Using VASP 6.6.1 and LAK, the minimum direct gap is calculated for candidates from a set of 13 crystals of space group I4/mmm, one at a time, until a value within 0.100 eV of 1.245 eV is found. Prior to these calculations, all structures were relaxed with r2SCAN. Candidates and their known mean atomic mass:

```
candidate      mean atomic mass (u)
SrC2                           37.2
Zr2Pb3O7                       76.3
Li2Ta2CdO7                     50.0
SnPb2Se3                      128.3
Cs2BaSnBr2Cl4                  82.3
SnPb2S3                       104.9
SrLi2Ta2O7                     47.9
Ti2Pb3O7                       69.1
Ba2HgH6                        53.5
Ba3In2O6                       67.1
Ba3PtO4                        83.9
Ti3Bi4O12                      61.7
ZnSn4S5                        70.1
```

For crystals of space group I4/mmm, earlier results indicate that mean atomic mass and minimum direct gap mostly move in opposite directions: a higher mean atomic mass goes with a smaller minimum direct gap. This relation is used to select candidates.

Candidate 1: Li2Ta2CdO7. Calculated minimum direct gap: 3.129 eV. Above target. Selecting a higher mean atomic mass: Ba3PtO4, mean atomic mass 83.9 u, result 2.284 eV. From a linear estimate, the target corresponds to a mean atomic mass near 125.6 u. SnPb2Se3, with 128.3 u, is the nearest remaining choice and gives 0.429 eV. A straight line through the last two results puts the target at a mean atomic mass of about 108.8 u. Of the remaining candidates, SnPb2S3 (104.9 u) comes nearest. It gives 0.465 eV. Outcome: no match. Expected range of mean atomic mass, derived from the results so far and the search rule: 83.9 u to 104.9 u. Untried candidates within this range: none. Closest computed value: 0.465 eV, for SnPb2S3. Runs performed: four runs.